Our task is to find the biaxial strain in the (0001) plane for which the mean nearest-neighbour distance of NaCrS2 (R-3m) comes to 2.4789 Å, allowing a deviation of 0.0010 Å. The calculations are done with PBEsol in VASP 6.6.1. The available settings are -3, -2, -1 and 0 %. Any answer therefore has to be one of these values.

We begin at 0 % and obtain 2.5055 Å. The result so far is too high. Since stretching a crystal usually moves its atoms apart, the next setting should lie on the side that corrects this, so we ran -2 %, which gave 2.4872 Å. From a linear estimate based on the last two runs, about -2.9 % should reach the target. The closest setting available is -3 %, giving 2.4787 Å. That is what we were looking for. The run at -3 % gives 2.4787 Å, and the search is finished after three runs.